Screening crystals that contain sulfur for a set band gap

Which of 12 crystals that contain sulfur has a band gap of 1.834 eV, within 0.100 eV? We calculate the band gap of one candidate at a time with PBE0@PBE in GPAW 26.7.0. The structures come from an earlier relaxation with PBE.

The mean atomic mass of every candidate is already known, as the table below lists.

| candidate | structure | mean atomic mass (u) |
|---|---|---|
| Mg2SO | P4/mmm | 24.17 |
| Zn4TeSe2S | P3m1 | 72.39 |
| MgHgS2 | P3m1 | 72.25 |
| Nb2Pd3S8 | Pbam | 58.58 |
| LiAgS | half-Heusler | 48.96 |
| MgZnPbS3 | Imm2 | 65.51 |
| Zn2Cd2Se3S | Fmm2 | 78.07 |
| ZnPbSeS | Pmm2 | 95.90 |
| WS3 | P4/ncc | 70.00 |
| Pb6SeS5 | C2/m | 123.54 |
| CdSbS2Cl | Pnma | 66.75 |
| Mg2BeSeS2 | P3m1 | 33.45 |

In earlier results for crystals that contain sulfur, candidates whose mean atomic mass is higher mostly have a band gap that is smaller. This guides which one the search tries. First up is MgHgS2, yielding 2.359 eV. Since the value lies above the target, we choose Zn2Cd2Se3S for its higher mean atomic mass, 78.07 u. Its result is 2.372 eV. Against expectation, Zn2Cd2Se3S takes the result further from the target. The mean atomic mass clearly does not settle everything, and the search goes on. Since the value lies above the target, we choose ZnPbSeS for its higher mean atomic mass, 95.90 u. Its result is 1.746 eV. This is the crystal the search is after, found after three runs.